We look for a crystal with a density of 5.86 g/cm³, within 0.20 g/cm³. There are 14 crystals with the rock-salt structure to choose from. Each candidate is calculated on its own, with r2SCAN+rVV10 in VASP 6.6.1. Each candidate has a known mean atomic mass. You find it in the following table.

| candidate | mean atomic mass (u) |
|---|---|
| InTe | 121.2 |
| ScSb | 83.4 |
| NbAs | 83.9 |
| InSb | 118.3 |
| VC | 31.5 |
| TiN | 30.9 |
| InN | 64.4 |
| PbTe | 167.4 |
| CO | 14.0 |
| ZrS | 61.6 |
| MoN | 55.0 |
| HoN | 89.5 |
| SnPb | 163.0 |
| MgS | 28.2 |

For crystals with the rock-salt structure, earlier results show that a higher mean atomic mass mostly goes with a higher density. We use this to pick the next candidate.

First we calculate InSb. Its density is 7.06 g/cm³. Too high. We move to a lower mean atomic mass and choose HoN, whose mean atomic mass is 89.5 u. The result is 10.47 g/cm³. Against the rule of thumb, HoN moves us away from the target. The mean atomic mass is clearly not all that counts. The search continues. A crystal with a lower mean atomic mass is required because the result lies above the target. CO, with a mean atomic mass of 14.0 u, is calculated next and gives 3.02 g/cm³. A straight line through the last two results reaches the target at a mean atomic mass of about 42.8 u. The nearest remaining candidate is VC, with 31.5 u. We get 5.89 g/cm³. The search ends here, after four runs. This is the crystal we looked for.